## Screening films that contain lanthanum for a target ionisation energy

Which of these 12 films that contain lanthanum has an ionisation energy of 2.834 eV, within 0.100 eV? We calculate the ionisation energy one candidate at a time, using PBEsol in Quantum ESPRESSO 7.5.

Earlier runs already give the band gap for all candidates. See the table.

```
candidate         crystal structure    film  band gap (eV)
NaLaS2(110)                I4_1/amd   6.1 Å           1.92
LaOF(11-20)                    R-3m   4.0 Å           3.72
La2FeS2O2(010)                 C2/m   7.8 Å           0.15
La2MgTiO6(11-20)                R-3  11.1 Å           3.19
LaTeF(100)                   P4/nmm   6.4 Å           0.86
La2SO6(001)                    C2/c   4.0 Å           4.19
La3YO6(010)                      Cm   5.8 Å           2.58
LaY3O6(010)                      Cm   7.3 Å           2.72
Ba2LaSbO6(010)                 C2/m   9.1 Å           2.06
LaYO3(11-20)                   P3m1   5.7 Å           2.53
NaLaO2(11-20)                  R-3m   5.5 Å           1.82
KLaC2O6(010)                   C2/m   7.6 Å           3.62
```

In earlier results for films that contain lanthanum, band gap and ionisation energy mostly rise together. A larger band gap points to a higher ionisation energy. The next candidate is picked on that basis.

Run 1 is LaOF(11-20). The ionisation energy comes out at 5.009 eV. Above target. Next candidate: NaLaO2(11-20), whose band gap is smaller at 1.82 eV. Result: 3.377 eV. The last two results, on a straight line, point to a band gap of about 1.19 eV. LaTeF(100) (0.86 eV) is nearest and gives 4.209 eV. The result for LaTeF(100) moved away from the target, against the rule of thumb. The band gap does not decide alone. The search continues. Since the last result is too high, La2FeS2O2(010) is chosen next for its smaller band gap of 0.15 eV. The calculation gives 2.804 eV. This crystal fits the target 2.834 eV. The search ends here, after four runs.